Question: which strain along [010] under uniaxial stress brings the minimum direct gap of Mg4TeS3 (Pm) to 2.84 eV, within 0.01 eV? We use r2SCAN calculations in the unnamed plane-wave code to find out. Pick the setting from this list: 0, +0.75, +1.5 and +2.25 %. Other values cannot be run.

The first run is at 0 %. It gives 2.73 eV. The first setting was at the edge of the range. Its result is too low. The remaining settings all lie on one side of it. Next comes +1.5 %, which gives 2.84 eV. That meets the target of 2.84 eV. No more runs are needed.